Among 11 crystals that contain tantalum, we look for one whose mean nearest-neighbour distance comes to 2.570 Å, with a tolerance of 0.030 Å. We compute the mean nearest-neighbour distance candidate by candidate, using PBE in GPAW. We already know the mean atomic mass of all candidates, as the following table shows.

| candidate | mean atomic mass (u) |
|---|---|
| TiTa3 (Cmmm) | 148 |
| Hf2TaNbC4 (P4/mmm) | 85 |
| CaTa2O6 (P4_2/mnm) | 55 |
| TaInSn2O6 (P4/mmm) | 63 |
| Ta5NbP6 (P-6) | 99 |
| TiTaGe2 (Pmm2) | 94 |
| Ta2Co3Mo3 (Amm2) | 103 |
| TaAsTe4 (Cmmm) | 128 |
| KNaTa2O6 (P4/mmm) | 52 |
| TaAg3Te2S2 (Cmm2) | 103 |
| HfTaGa4 (Pmmm) | 106 |

For crystals that contain tantalum, earlier results link a higher mean atomic mass to a larger mean nearest-neighbour distance in most cases, and this guides the choice.

We begin the search with TaInSn2O6. Its mean nearest-neighbour distance comes out as 2.164 Å. Because the result is too low, we move to a higher mean atomic mass and choose Ta2Co3Mo3 (103 u). Its result is 2.585 Å. The result falls within the tolerance, so this is the crystal the search is after.